### Finding the strain along [0001] under uniaxial stress that gives LuSc2AlO6 (P-6m2) a target density

Which strain along [0001] under uniaxial stress brings the density of LuSc2AlO6 (P-6m2) to 5.37 g/cm³, within 0.01 g/cm³? PBEsol calculations in VASP give the answer. Settings are limited to -3, -1.5, 0, +1.5 and +3 %.

Starting at 0 % gives 5.41 g/cm³. The current result is too high. This points to +3 %, because stretching a crystal usually lowers its density, and the run at +3 % gives 5.33 g/cm³. A straight line through the last two runs reaches the target at about +1.5 %. The nearest available setting, +1.5 %, gives 5.37 g/cm³. That is close enough to the target of 5.37 g/cm³, and the search stops after three runs.